At which pressure does the lattice parameter c of CdSnO2 (P4mm) come to 4.29 Å, within 0.01 Å? I used rev-vdW-DF2 calculations in VASP to find out. Only the settings 0, 1, 2 and 3 GPa are open to calculation here.

My first run was at 0 GPa, and the result is 4.41 Å. So far the value is too high. Since pressure usually shortens the lattice parameters, I moved to 2 GPa, which gives 4.19 Å. A straight line through the last two runs reaches the target at about 1.1 GPa. The nearest setting available is 1 GPa, which gives 4.29 Å. That result lies close enough to the target of 4.29 Å, and the search stops after three runs.

The runs described above are listed below in chronological order.

```
pressure (GPa),c (Å)
0,4.41
2,4.19
1,4.29
```